### Matching of a target density within a set of crystals that contain tungsten

Which of 15 crystals that contain tungsten has a density of 7.20 g/cm³, to within 0.40 g/cm³, is determined by calculating one candidate after another with PBE in VASP 6.6.1.

Known values of the mean atomic mass are collected for every candidate in the table below.

```
candidate         mean atomic mass (u)
MnW3 (R-3m)                      151.6
MnCo4W3P4 (Pm)                    80.5
Na2WSe4 (P-62m)                   78.0
W2SiGeO8 (Cmm2)                   49.7
CrWSi4 (Cmmm)                     58.0
W3MoN4 (P3m1)                     87.9
TaW2 (CdI2 type)                 182.9
NiWGe (P4/nmm)                   105.1
Ta7WSi2C6 (Cm)                    98.7
TiWO5 (Cc)                        44.5
W2Mo (CdI2 type)                 154.5
TaWMo2 (Heusler)                 139.2
WSi2 (P6_422)                     80.0
VWO4 (P2_1/c)                     49.8
W3GeSn5 (Fmm2)                   135.3
```

Earlier results for crystals that contain tungsten show that those with a higher mean atomic mass mostly have a higher density. This was used to guide the choice of candidates. A first calculation is performed for TaWMo2 and yields a density of 14.10 g/cm³. This result is too high, so a crystal with a lower mean atomic mass is taken next: CrWSi4, with a mean atomic mass of 58.0 u. It gives 7.46 g/cm³. This crystal is thus the one sought, and no further candidates were calculated. In total, two runs were made.